### Finding the biaxial strain in the (100) plane that gives Pb4TeSeS2 (Pm) a chosen band gap

At what biaxial strain in the (100) plane does the band gap of Pb4TeSeS2 (Pm) reach 0.343 eV, to within 0.009 eV? We answer this with r2SCAN+rVV10 calculations in VASP 6.6.1. Calculations are available only at 0, +0.75, +1.5 and +2.25 %, so the answer has to be one of these settings.

The first run, at 0 %, gives 0.464 eV. Too high at the outermost setting: the remaining candidates all lie on one side. Moving to +0.75 %, we obtain 0.429 eV. Drawing a straight line through the last two results, we expect the target near +2.59 %. We therefore run at +2.25 %, the closest available setting, and obtain 0.277 eV. A linear estimate based on the last two results gives about +1.60 %. The closest setting available is +1.5 %, and there the result is 0.342 eV. Since this is within the tolerance of the target value, the search is complete after four runs.

The runs described above are listed below in the order in which they were carried out.

| strain (%) | band gap (eV) |
|---|---|
| 0 | 0.464 |
| 0.75 | 0.429 |
| 2.25 | 0.277 |
| 1.5 | 0.342 |